Sought here is a crystal among 11 crystals that contain calcium with an effective electron mass of 0.437 mₑ, within 0.020 mₑ. Values come from PBE in VASP, one candidate at a time.

The band gap of each candidate is known from earlier calculations, as listed below.

| candidate | structure | band gap (eV) |
|---|---|---|
| Ca4Nb2O9 | P-3m1 | 3.04 |
| CaZnO2 | P-6m2 | 0.73 |
| CaS | rock salt | 2.38 |
| KCaCO3F | P-6m2 | 4.35 |
| SrCaGe | Pnma | 0.45 |
| CaGeSn2O6 | P4/mmm | 1.55 |
| Ca2Mg4Bi3P | Cm | 0.46 |
| Ca2ZrHfO6 | P4mm | 3.55 |
| Ca2MgTeO6 | Fm-3m | 2.58 |
| CaZn3S4 | Amm2 | 1.98 |
| CaYScO4 | I4mm | 3.47 |

The choice is guided by earlier results for crystals that contain calcium: where the band gap is larger, the effective electron mass is mostly larger too.

Starting with Ca2ZrHfO6 gives 0.672 mₑ. That is too high, so a crystal with a smaller band gap is next: CaS, whose band gap is 2.38 eV. It gives 0.428 mₑ. The search ends here, after two runs: this crystal meets the target, 0.437 mₑ.